The target was a surface energy of 0.94 J/m², within 0.05 J/m², among 15 films that contain indium. Calculations used PET-OMat-S in UPET, one candidate at a time. The mean nearest-neighbour distance of each candidate was known from earlier calculations and is listed below.

| candidate | crystal structure | film | mean nearest-neighbour distance (Å) |
|---|---|---|---|
| In3As2P(11-20) | P3m1 | 8.5 Å | 2.611 |
| InI(001) | Cmcm | 11.7 Å | 3.242 |
| In3AsP2(110) | P4mm | 5.6 Å | 2.578 |
| InP(10-10) | wurtzite | 3.6 Å | 2.522 |
| InSe(110) | rock salt | 8.4 Å | 2.844 |
| InSb(100) | I-4m2 | 14.9 Å | 3.029 |
| Al2In3AsP4(11-20) | R3m | 8.1 Å | 2.447 |
| ZnInAsTe(11-20) | R3m | 10.7 Å | 2.563 |
| Sc3AlInN5(110) | I4mm | 6.7 Å | 2.125 |
| In2WO6(001) | P4_2/mnm | 4.8 Å | 1.993 |
| InHg(11-20) | R-3m | 11.1 Å | 3.080 |
| Sc4InN5(110) | C2/m | 12.1 Å | 2.130 |
| In2Ni(101) | I4/mcm | 10.5 Å | 2.644 |
| NaIn2(10-11) | P6/mmm | 13.8 Å | 3.136 |
| Sc2InN3(110) | I4/mmm | 9.2 Å | 2.219 |

Earlier data on films that contain indium linked a larger mean nearest-neighbour distance with a lower surface energy in most cases. This relation, limited to films that contain indium, directed the search. The first candidate was InHg(11-20), with a calculated surface energy of 0.28 J/m². Too low. A smaller mean nearest-neighbour distance was sought, and In2Ni(101), at 2.644 Å, gave 0.64 J/m². A straight line through the two latest results set the target near a mean nearest-neighbour distance of 2.281 Å, so Sc2InN3(110), at 2.219 Å, was calculated next. It gave 0.93 J/m². The match was found here, after three runs.